The target is a formation energy of -1.4047 eV/atom, within 0.0500 eV/atom, among 8 crystals that contain niobium. Calculations with r2SCAN in VASP 6.6.1 were done for one candidate at a time.

For each candidate, the known mean atomic mass is shown in the table below.

| candidate | structure | mean atomic mass (u) |
|---|---|---|
| Nb3Cu4 | I4/mmm | 76.1 |
| NbRuSb | half-Heusler | 105.2 |
| TaNb3Bi2As2 | Cm | 128.4 |
| NbO2 | I4_1/a | 41.6 |
| TaNbW2S8 | Pm | 74.8 |
| TaNbP2 | P-6m2 | 84.0 |
| Nb3Pd4 | I4/mmm | 100.6 |
| TaNb2Ge6 | C222 | 89.2 |

The choice of candidates was guided by earlier results for crystals that contain niobium, in which a higher mean atomic mass is mostly accompanied by a higher formation energy.

The search started with Nb3Cu4, giving a formation energy of 0.1616 eV/atom. The value is above the target, so the next candidate has a lower mean atomic mass. This is NbO2 (41.6 u), which gives -2.8514 eV/atom. The value is below the target, so the next candidate has a higher mean atomic mass. This is TaNbW2S8 (74.8 u), which gives -0.7740 eV/atom. The search therefore ended without a match. On the basis of the results so far and the rule guiding the search, the crystal being sought should have a mean atomic mass between 41.6 u and 74.8 u, yet none of the untried candidates falls within that range. The closest result was that of TaNbW2S8, at -0.7740 eV/atom.